We search 10 crystals that contain phosphorus for one with an entropy at 298 K of 22.3 J/(K·mol of atoms) to within 0.5 J/(K·mol of atoms). Candidates are calculated one after another using PBEsol in Quantum ESPRESSO 7.5.

As a starting point, the table below gives the mean nearest-neighbour distance of each candidate, taken from earlier calculations.

```json
[
  {"candidate": "Y2AsPO8", "structure": "I-4m2", "mean nearest-neighbour distance (Å)": 1.7430},
  {"candidate": "Sc4As3P", "structure": "Pm-3m", "mean nearest-neighbour distance (Å)": 2.6863},
  {"candidate": "MoP", "structure": "WC type", "mean nearest-neighbour distance (Å)": 2.4368},
  {"candidate": "InP", "structure": "P4_2/mnm", "mean nearest-neighbour distance (Å)": 2.5242},
  {"candidate": "SrZnPF", "structure": "P4/nmm", "mean nearest-neighbour distance (Å)": 2.4554},
  {"candidate": "Al2AsP", "structure": "P3m1", "mean nearest-neighbour distance (Å)": 2.3938},
  {"candidate": "BaNaP", "structure": "P-62m", "mean nearest-neighbour distance (Å)": 3.0918},
  {"candidate": "YP", "structure": "rock salt", "mean nearest-neighbour distance (Å)": 2.8005},
  {"candidate": "InBP2", "structure": "P-4m2", "mean nearest-neighbour distance (Å)": 2.1651},
  {"candidate": "TaNbP2", "structure": "Pc", "mean nearest-neighbour distance (Å)": 2.5138}
]
```

Among crystals that contain phosphorus, a larger mean nearest-neighbour distance has mostly gone together with a higher entropy at 298 K in earlier results, and the choice of candidates is guided by this.

We start with Al2AsP, which gives 24.7 J/(K·mol of atoms). Because this is too high, the search moves to InBP2, a crystal with a smaller mean nearest-neighbour distance of 2.1651 Å. Its result is 22.3 J/(K·mol of atoms). With this result, the crystal sought has been found, after two runs in total.